# Locating the share of K replaced by Na at which K2BaSnO4 (C2/m) reached the desired lattice parameter b

The search concerned K2BaSnO4 (C2/m): at which share of K replaced by Na would its lattice parameter b be 6.20 Å, within 0.03 Å? It was carried out with PBE+D3(BJ) in SIESTA 5.4.2. Only the settings 0, 25, 50, 75 and 100 % were open to calculation.

At 100 %, the first calculation yielded 5.87 Å.

The opening run sat at the limit of the available settings and fell short of the target. With every remaining setting lying on one side, 50 % followed and gave 6.21 Å.

With this value inside the tolerance, the search was complete after two runs.